Goal: find the share of Y replaced by In that brings the volume per atom of YN (rock salt) to 14.34 Å³ within 0.09 Å³, using PBEsol calculations in VASP. For this check, calculations are possible at 0, 25, 50, 75 and 100 % only, and I cannot add intermediate settings.

My first setting was 25 %, which gives 13.97 Å³. Too low. A single run gives no direction, so I added a run at 50 % and got 13.56 Å³. The straight line through the last two results meets the target at about 2 %. At 0 %, the closest setting, the result is 14.30 Å³. That is within tolerance, so I stopped there.

For reference, I have collected all runs in the table that follows, in the order in which they were made.

```
share replaced (%)	volume per atom (Å³)
25	13.97
50	13.56
0	14.30
```